We want the band gap of ZnS (zinc blende) to come to 1.84 eV, within 0.01 eV, by changing the biaxial strain in the plane normal to [001]. Calculations with PBEsol in the unnamed code show when it does. Only the settings -0.83, 0, +1.12, +2.45 and +3.05 % are available for runs.

The first run, at 0 %, gives 2.08 eV. The value is too high. With only one run we cannot yet tell which direction lowers it, so a second run follows at +1.12 %: 1.99 eV. Draw a straight line through the last two results: it hits the target near +2.99 %. The nearest setting we can use is +3.05 %, and it gives 1.84 eV. That is close enough to 1.84 eV, so we stop.